Searching among crystals of space group R3m for a chosen Young's modulus

Among 8 crystals of space group R3m, is there one whose Young's modulus comes to 297.3 GPa, within 10.0 GPa? The Young's modulus of each candidate is worked out in turn, using PBEsol in the unnamed plane-wave code. The mean nearest-neighbour distance of every candidate is known from earlier calculations and is listed here.

```
candidate	mean nearest-neighbour distance (Å)
Hg2TeSe	2.695
Zn2Cd2TeS3	2.425
VWPC	2.174
B7Sb2As2P3	2.029
AlIn4P5	2.486
Al2In3P5	2.443
CuAg3Ge4P4S4	2.264
TiVMoC2	2.073
```

Previous results for crystals of space group R3m suggest a useful rule: where the mean nearest-neighbour distance is larger, the Young's modulus is mostly lower. The search makes use of this.

We start with Al2In3P5, which gives 94.0 GPa.

Too low, so we turn to a smaller mean nearest-neighbour distance, choosing TiVMoC2 (2.073 Å), which gives 357.1 GPa.

A straight line through the last two results puts the target at a mean nearest-neighbour distance of about 2.157 Å. The nearest of the remaining candidates is VWPC, at 2.174 Å, and it gives 290.9 GPa.

With that result, the search has found its crystal, after three runs.